Calculations with G0W0@r2SCAN in VASP are used to find the share of Hf replaced by Sn at which the band gap of HfO2 (P4_2/nmc) comes to 2.5 eV, allowing a deviation of 0.2 eV. Structural relaxation preceded these calculations and was carried out with r2SCAN. It should be understood that results can be obtained solely at 0, 25, 50, 75 and 100 %.

At 50 %, the starting point, the result is 5.0 eV. This is too high. Since a single run does not show in which direction to proceed, a second run is made at 0 %. It gives 6.5 eV.

As the previous change moved the result away from the target, the search turns to the other side, to 100 %. The value there is 2.6 eV. This value lies within the tolerance, so no further runs are needed.